Calculations with G0W0@PBE, run in ABINIT 10.8.3, are used to find the strain along [111] under uniaxial stress at which BeS (zinc blende) has a minimum direct gap of 7.04 eV to within 0.04 eV. All structures were relaxed with PBEsol before these calculations. Only the following settings can be calculated: 0, +0.8, +1.6 and +2.4 %.

The search starts at 0 %, which gives 7.32 eV.

The first run used a setting at one end of the available range, and its value was too high. Only settings on one side therefore remain, and the next is +1.6 %, which gives 7.11 eV.

From the last two runs, a linear estimate places the target at roughly +2.13 %. The run at +2.4 %, the nearest setting, yields 6.91 eV.

The search ends without a match. The target of 7.04 eV falls between the results for neighbouring settings +1.6 % and +2.4 %, yet both miss the tolerance. +1.6 % comes closest, with 7.11 eV, and linear interpolation puts the target near +1.88 %.